Starting from 11 crystals of the Cu3Au type that contain platinum, candidates were calculated one by one with PET-MAD-S 1.6 in UPET to find one with a lattice parameter a of 4.089 Å, within 0.008 Å. The following table lists the mean atomic mass of each candidate, which was known before any calculation.

```
candidate	mean atomic mass (u)
Pt3Rh	172
CdPt3	174
Pd3Pt	129
ScPt3	158
HgPt3	196
Cu3Pt	96
AlPt3	153
PtRh3	126
Au3Pt	196
GaPt3	164
ZnPt3	163
```

Among crystals of the Cu3Au type that contain platinum, a higher mean atomic mass mostly went with a larger lattice parameter a in earlier results, and the search made use of this. The search started from Pt3Rh, which gave 3.912 Å. The result was below the target, and the next candidate was chosen with a higher mean atomic mass. This was Au3Pt (196 u), which gave 4.093 Å. The value was within the tolerance, so this crystal was taken as the result of the search.